Exercise: the film height of WMo3Se7S (single layer) as a function of the biaxial strain in its plane

Problem: at which biaxial strain in its plane does the film height of WMo3Se7S (single layer) reach 3.38 Å, within 0.01 Å? We answer this with r2SCAN calculations in VASP 6.6.1. Calculations are available only at the following settings: -2, -1, 0, +1 and +2 %.

A first calculation at 0 % returns 3.40 Å.

So far the value is above the target. A second point at -2 % gives 3.45 Å.

A straight line through the last two runs reaches the target at about +0.8 %. The nearest available setting is +1 %, which gives 3.38 Å.

Since this result is within the tolerance of the target, no further run is needed.